At which pressure does the density of HfWMo2N4 (P2/m) come to 12.18 g/cm³, within 0.01 g/cm³? We answer this with PBE calculations in VASP. The available settings are limited to 0, 2, 4, 6 and 8 GPa.

Run 1 at 0 GPa gives 12.01 g/cm³. So far the result is too low, and pressure raises the density. The search therefore moves to 4 GPa, giving 12.16 g/cm³.

The last step moved toward the target without reaching it. At 6 GPa, further on, the result is 12.23 g/cm³. Neither 4 GPa nor 6 GPa, adjacent among the available settings, comes within tolerance of the target, although 12.18 g/cm³ lies between their results. The nearer one is 4 GPa (12.16 g/cm³). Interpolating linearly, the target would be reached at about 4.6 GPa.